# Tuning the in-plane stress of CuAg4AuSn4 (Pm) by adjusting the biaxial strain in the (001) plane

The aim here is to find the biaxial strain in the (001) plane at which CuAg4AuSn4 (Pm) has an in-plane stress of 0.45 GPa, give or take 0.08 GPa, using calculations with MACE-MPA-0 in MACE 0.3.16. The calculations can only be run at a fixed set of settings, however: -2, -1, +1 and +2 %.

We begin at −1 %, which yields −0.44 GPa.

At this point the value is too low. It is well established that more stretching needs more tensile stress, so +1 % is the sensible next step. It gives 0.46 GPa. Close enough to the target of 0.45 GPa, that result ends the search.